Among 9 crystals of four elements, a crystal is sought whose minimum direct gap is 0.18 eV, to within 0.03 eV. For this purpose the minimum direct gap is calculated candidate by candidate with PBE+D2 using Quantum ESPRESSO. The geometries had been obtained in advance by relaxation with PBE+D3(BJ).

For all candidates the mean atomic mass is known in advance. The values are given in the following table.

| candidate | structure | mean atomic mass (u) |
|---|---|---|
| ScSbTeSe2 | R3m | 90.5 |
| AlCuCl2F2 | P4mm | 33.2 |
| AlBPN | P-6m2 | 20.7 |
| MoGeN2F4 | Amm2 | 34.1 |
| In8Te3Se3S2 | P3m1 | 100.1 |
| GaIn3Se3S | P3m1 | 85.4 |
| CrMoSO5 | Pm | 32.5 |
| NbIBrO | C2 | 78.9 |
| ScVAs2Cl2 | Pm | 52.8 |

The selection makes use of the observation, from earlier results for crystals of four elements, that a higher mean atomic mass is mostly accompanied by a smaller minimum direct gap.

As the first candidate, ScSbTeSe2 is taken. Its minimum direct gap comes out as 0.62 eV.

This result is too high, so a crystal with a higher mean atomic mass is taken next: In8Te3Se3S2, with a mean atomic mass of 100.1 u. It gives 0.17 eV.

With this, the crystal that was sought has been found.